# Target density of NaBiSeS (I4_1md) and the biaxial strain in the (110) plane that yields it

The aim is to find the biaxial strain in the (110) plane that brings the density of NaBiSeS (I4_1md) to 5.554 g/cm³, within 0.006 g/cm³. We answer this with PBE in CP2K. The available settings are limited to -1.5, -1, -0.5 and 0 %.

We start at 0 % and obtain 5.514 g/cm³. We know that stretching a crystal usually lowers its density. As the present value is too low, the search continues with -1 % and obtains 5.588 g/cm³.

A linear estimate from the last two runs places the target near -0.54 %. We run the closest available setting, -0.5 %, and obtain 5.552 g/cm³. The result meets the target of 5.554 g/cm³ within the tolerance, so the search stops after three runs.

The next table records the complete sequence of runs described in this section, in the order in which we made them.

| strain (%) | density (g/cm³) |
|---|---|
| 0 | 5.514 |
| -1 | 5.588 |
| -0.5 | 5.552 |